Finding the biaxial strain in the (010) plane that sets the strain normal to the plane of Mg3ZnO4 (Pmm2)

For Mg3ZnO4 (Pmm2), the biaxial strain in the (010) plane is changed until the strain normal to the plane is −0.50 %, within 0.10 %. All runs are done with PET-OMat-S in UPET. Only the values -1.5, -0.75, +0.75 and +1.5 % can be sampled in the calculations.

The starting point is +1.5 %. It gives −1.11 %.

The value so far is too low. We know that a crystal that is stretched in a plane usually gets thinner across it. The next run therefore used +0.75 %. It gave −0.56 %. This result lies close enough to the target of −0.50 %. The search stops after two runs.